**Selecting from films that contain germanium by ionisation energy**

We now ask which of 13 films that contain germanium has an ionisation energy of 8.267 eV, within 0.100 eV, calculating the ionisation energy for one candidate at a time with r2SCAN in the unnamed code.

The following table summarises the mean nearest-neighbour distance for all candidates, as obtained in earlier calculations.

```
candidate         crystal structure    film  mean nearest-neighbour distance (Å)
Ge2BiSbTe5(010)                  Cm   6.1 Å                               2.7686
GeO2(001)                  P4_12_12  10.8 Å                               1.7178
In2Ge2O7(110)                  C2/m   5.2 Å                               1.8157
SrGeF6(110)                   Fm-3m  11.9 Å                               1.8663
GeSnSb2Te5(010)                  Cm   6.2 Å                               2.7818
Cu2GeS3(010)                   Imm2  22.1 Å                               2.2264
ThGeTe(100)                  I4/mmm   4.2 Å                               2.9242
MgAg2GeTe4(100)               I-42m   9.5 Å                               2.6317
Sc2Ge2Te4Se(010)                 Cm   8.6 Å                               2.7049
Ag2GeTeS2(100)                 Imm2   4.1 Å                               2.3144
Ge3N4(0001)                  P6_3/m   4.7 Å                               1.7800
GeSnSeS(11-20)                  R3m   6.0 Å                               2.4481
MgGeN2(11-20)                  P3m1   6.4 Å                               1.8428
```

Our choice is guided by earlier results for films that contain germanium, in which a larger mean nearest-neighbour distance mostly went along with a lower ionisation energy.

For the first candidate, MgAg2GeTe4(100), the ionisation energy comes to 5.385 eV.

To raise the result, a candidate with a smaller mean nearest-neighbour distance is selected: GeO2(001) (1.7178 Å), giving 8.327 eV.

That falls within the tolerance, so the search ends here with this crystal after two runs.